To find which of 10 crystals of space group I-4 has an effective electron mass of 0.211 mₑ within 0.030 mₑ, I calculated the effective electron mass for one candidate at a time with r2SCAN in VASP.

For each candidate, the band gap is known from earlier work. The table lists them.

<table>
<tr><th>candidate</th><th>band gap (eV)</th></tr>
<tr><td>YGa2InN4</td><td>1.69</td></tr>
<tr><td>BeCdGe2As4</td><td>0.63</td></tr>
<tr><td>GeCO4</td><td>5.34</td></tr>
<tr><td>Mg2SiPbP4</td><td>1.11</td></tr>
<tr><td>Li2HgI4</td><td>2.47</td></tr>
<tr><td>MgAg2SnSe4</td><td>0.74</td></tr>
<tr><td>Cd2SiGeP4</td><td>1.62</td></tr>
<tr><td>GaAsS4</td><td>2.14</td></tr>
<tr><td>CaZrTiPbO6</td><td>2.94</td></tr>
<tr><td>HfZnCu2S4</td><td>1.55</td></tr>
</table>

A rule of thumb from earlier work on crystals of space group I-4: where the band gap is larger, the effective electron mass is mostly larger. This guides the choice here.

For Mg2SiPbP4, the first one tried, the effective electron mass is 0.359 mₑ.

To bring the value down, the next candidate needs a smaller band gap. That is BeCdGe2As4, with 0.63 eV, which gives 0.210 mₑ.

So this crystal is the one, found after two runs.